Which of these 11 crystals that contain tantalum has a reflectance at 589 nm of 21.08 %, within 0.50 %? I calculated the reflectance at 589 nm one candidate at a time with PBEsol in VASP. We already have the minimum direct gap for all candidates from earlier calculations:

```
candidate            minimum direct gap (eV)
Sr2TaAlO6 (Fm-3m)                        3.6
TaNbAl2O8 (P2)                           3.6
Li3TaO4 (I-43m)                          4.4
ScTaSn2O6 (Fm-3m)                        1.8
TaInSn2O6 (Fm-3m)                        1.9
BaTa2Bi2O9 (I4/mmm)                      2.4
Ba2TaBiO6 (C2/m)                         2.4
Li2TaBiO6 (R3)                           1.8
LaTaSn2O6 (Fm-3m)                        1.2
CaTa2Bi2O9 (I4/mmm)                      2.6
TaAlSn2O6 (Fm-3m)                        1.8
```

Past results on crystals that contain tantalum point one way. A larger minimum direct gap usually comes with a lower reflectance at 589 nm, and that helps decide what to try. I started with Sr2TaAlO6, which gives a reflectance at 589 nm of 14.86 %. Too low. Going to a smaller minimum direct gap, I picked CaTa2Bi2O9 (2.6 eV), which gives 20.73 %. So this crystal is the one, and no further candidates need checking.